The aim is to find the biaxial strain in the (010) plane at which ZnCdW2O8 (P2) has a mean nearest-neighbour distance of 1.945 Å, within 0.002 Å. The mean nearest-neighbour distance is calculated with PET-OMat-S in UPET 0.3.1. The available settings are limited to -3, -1.5, 0, +1.5 and +3 %.

A first calculation at 0 % gives 1.934 Å. The value so far is too low. Since stretching a crystal usually moves its atoms apart, the next setting is +3 %, which gives 1.950 Å.

A linear estimate from the last two runs places the target near +2.1 %. The closest setting that can be run is +1.5 %, and it gives 1.942 Å. None of the available settings gives a result within the tolerance. The target 1.945 Å lies between the results of the neighbours +1.5 % and +3 %. The closer one is +1.5 %, at 1.942 Å. A linear estimate places the target at about +2.1 %.